Question: at which pressure does the band gap of BaSe (rock salt) reach 2.65 eV, within 0.02 eV? Answered with G0W0@PBEsol calculations in VASP 6.6.1. The calculations used structures previously relaxed with PBEsol. Calculations can be done at 0, 2, 4 and 8 GPa only.

Starting at 0 GPa, the result is 3.08 eV.

With the first run at one end of the range and its value too high, there is only one direction left to search. 4 GPa comes next and yields 2.85 eV.

On a straight line through the last two runs, the target falls at about 7.5 GPa. The run at 8 GPa, closest to that, gives 2.64 eV.

This is within the tolerance, so the search ends.